Using r2SCAN+rVV10 in the unnamed code, we searched for the biaxial strain in the (10-10) plane at which Al2CuAg (P-6m2) has a density of 6.278 g/cm³, within 0.010 g/cm³. Only 0, +1, +2 and +3 % are available as settings for the runs.

The first run, at +2 %, gives 6.197 g/cm³. The current result is too low. Because stretching a crystal usually lowers its density, the search moved to +1 %, which gave 6.276 g/cm³. This is within the tolerance, and the search ends.